Determination of the biaxial strain in the (100) plane that yields a target in-plane stress in Zr2TaMoC4 (C2/m)

At which biaxial strain in the (100) plane does the in-plane stress of Zr2TaMoC4 (C2/m) come to 11.1 GPa, within 1.0 GPa? This is determined from PBE calculations carried out in VASP. The available runs are restricted to -3, -1.5, +1.5 and +3 %, and no intermediate settings can be computed.

At +1.5 %, the first calculation yields 7.7 GPa.

The current value is too low. It is known that more stretching needs more tensile stress. The search therefore moves to +3 %, which yields 14.6 GPa.

Between +1.5 % and +3 %, two neighbouring settings, the result passes through the target value of 11.1 GPa, yet neither setting gives a result within the tolerance. +1.5 % is the closer of the two, with 7.7 GPa. By linear interpolation, the target would be reached at about +2.2 %.